The aim is to find the biaxial strain in the (001) plane at which TiN (rock salt) has a volume per atom of 9.64 Å³, to within 0.02 Å³. Calculations were carried out with r2SCAN in VASP 6.6.1. Runs can be carried out at -1.5, -0.75, 0, +0.75 and +1.5 % and at no other settings.

Starting at 0 %, the calculation returns 9.53 Å³. So far the value is too low. It is known that stretching a crystal usually gives it more volume. The search therefore continues with +1.5 %, and the result is 9.75 Å³. From a linear estimate based on the last two runs, about +0.75 % is expected to give the target. The calculation is therefore run at +0.75 % and returns 9.64 Å³. The tolerance is satisfied with this run, which concludes the search after three runs.